### Screening tin-doped crystals that contain arsenic by maximum gap near the Fermi level

Which of 12 tin-doped crystals that contain arsenic has a maximum gap near the Fermi level of 0.310 eV, within 0.040 eV? We calculate the maximum gap near the Fermi level with PBEsol in VASP 6.6.1, one candidate at a time. We start from the distance to the site's neighbours of each candidate, which earlier calculations have already provided:

| candidate | crystal structure | defect | mean distance to neighbours (Å) |
|---|---|---|---|
| AlGa5As6 | Pm | Sn-doped, cell of 24 atoms | 2.630 |
| Al2GaAsP2 | Imm2 | Sn-doped, cell of 30 atoms | 2.563 |
| Al2SbAs | P3m1 | Sn-doped, cell of 36 atoms | 2.620 |
| Al5As4P | I-4m2 | Sn-doped, cell of 50 atoms | 2.603 |
| Al2Ga2AsP3 | Fmm2 | Sn-doped, cell of 32 atoms | 2.560 |
| Ga4In2AsP5 | Cm | Sn-doped, cell of 24 atoms | 2.539 |
| Al2InAs3 | P3m1 | Sn-doped, −1% biaxial strain in the (0001) plane, cell of 24 atoms | 2.644 |
| Al3InAs4 | P-43m | Sn-doped, cell of 32 atoms | 2.644 |
| AlIn3As2P2 | Cmm2 | Sn-doped, cell of 32 atoms | 2.694 |
| AlGa4As5 | I-4 | Sn-doped, cell of 30 atoms | 2.572 |
| AlGaAsP | R3m | Sn-doped, cell of 28 atoms | 2.568 |
| Na3AsSe3 | R3c | Sn-doped, cell of 28 atoms | 2.619 |

We can narrow the search with a trend seen in earlier results for tin-doped crystals that contain arsenic: those with a larger distance to the site's neighbours mostly have a smaller maximum gap near the Fermi level.

The first candidate is Sn-doped Na3AsSe3, with a maximum gap near the Fermi level of 1.224 eV. Since the result is above the target, we look for a larger distance to the site's neighbours. Sn-doped AlIn3As2P2, at 2.694 Å, gives 0.245 eV. That is too low. Moving to a smaller distance to the site's neighbours, we take Sn-doped Al2InAs3, whose distance to the site's neighbours is 2.644 Å. Its result is 0.263 eV. The value lies below the target. We therefore choose a crystal with a smaller distance to the site's neighbours, namely Sn-doped AlGa5As6 (2.630 Å), which gives 0.331 eV. This crystal is the one we were looking for, so the search ends after four runs.